# Finding the strain along [010] under uniaxial stress that gives Al8In2Sb5P5 (Cm) the wanted band gap

I want to know at which strain along [010] under uniaxial stress the band gap of Al8In2Sb5P5 (Cm) comes to 0.91 eV, within 0.01 eV. To find out, I run r2SCAN calculations in GPAW 26.7.0. The settings at which I am able to carry out runs are 0, +1.5, +3 and +4.5 %.

I begin at 0 %, which gives 0.77 eV. At the extreme setting I started from, the result was too low. With just one direction left open, +1.5 % is next, and it gives 0.85 eV. If I draw a straight line through the last two results, it meets the target near +2.6 %. I run the closest available setting, +3 %, and obtain 0.89 eV. The change was in the right direction, though not large enough. A run further on, at +4.5 %, yields 0.91 eV. This result lies within the tolerance of the target value, so no further run is needed.